## Determination of the pressure at which Cs2InAgCl6 (Fm-3m) attains a specified volume per atom

At which pressure does the volume per atom of Cs2InAgCl6 (Fm-3m) come to 29.164 Å³, to within 0.100 Å³? This is answered here by PBE calculations using VASP 6.6.1. Runs are limited to the following settings: 0, 0.5, 1, 1.5 and 2 GPa.

Starting at 0 GPa, the calculation yields 30.232 Å³. So far the value is too high. It is known that pressure lowers the volume per atom, and the search is therefore moved to 0.5 GPa, where 29.663 Å³ results. From a straight line through the two latest points, the target is expected at about 0.94 GPa. A run at 1 GPa, the nearest possible setting, gives 29.161 Å³. With this result inside the tolerance, the search is complete after three runs.

The following table lists every run mentioned in the preceding text, in the sequence in which the runs were made.

| pressure (GPa) | volume per atom (Å³) |
|---|---|
| 0 | 30.232 |
| 0.5 | 29.663 |
| 1 | 29.161 |